### Si9GeC2 (P3m1): setting the volume per atom by changing the biaxial strain in the (0001) plane

At which biaxial strain in the (0001) plane does the volume per atom of Si9GeC2 (P3m1) reach 17.82 Å³, within 0.03 Å³? Calculations with PBE in GPAW 26.7.0 answer this. Only the values 0, +0.75, +1.5 and +2.25 % can be sampled in the calculations.

A first run at 0 % yields 17.60 Å³.
The last value was too low. It is known that stretching a crystal usually gives it more volume. This points to +0.75 % as the next setting. The run gave 17.82 Å³.
With 17.82 Å³ at +0.75 %, the target of 17.82 Å³ is met. In total, two runs were made.